# Finding a crystal with a wanted minimum direct gap among crystals that contain gallium

Using HSE06@PBE in GPAW, we calculate the minimum direct gap of 12 crystals that contain gallium one at a time until we find one at 4.47 eV, within 0.20 eV. The crystal structures were relaxed beforehand with r2SCAN, a different method from the one used for these values.

The candidates and their known mean atomic mass are listed in the table.

```
candidate,structure,mean atomic mass (u)
YGaO3,P6_3/mmc,41.3
GaAgHg2S4,Pmn2_1,88.4
Al2GaBSb4,Cm,77.7
Al2GaB3N6,P31m,20.0
Al3GaSb2As2,Pm,68.0
Al2GaInSb2P2,Cm,68.0
GaBN2,R3m,27.1
Ga8As5P3,P2,64.1
Al2Ga3InP6,P3m1,47.0
YGaIn2N4,Pm,55.5
Ga5As4P,Imm2,67.9
Li3AlGa2Se3S3,Cm,43.4
```

Within crystals that contain gallium, earlier results link a higher mean atomic mass to a smaller minimum direct gap in most cases. This relation shapes the choice of candidates.

A first run for Al2GaBSb4 yields 0.69 eV. That is too low, so the next candidate should have a lower mean atomic mass. We chose GaBN2, whose mean atomic mass is 27.1 u, and it gives 4.78 eV. That is too high, so the next candidate should have a higher mean atomic mass. We chose YGaO3, whose mean atomic mass is 41.3 u, and it gives 4.55 eV. That matches the target of 4.47 eV within the tolerance, and the search ends after three runs.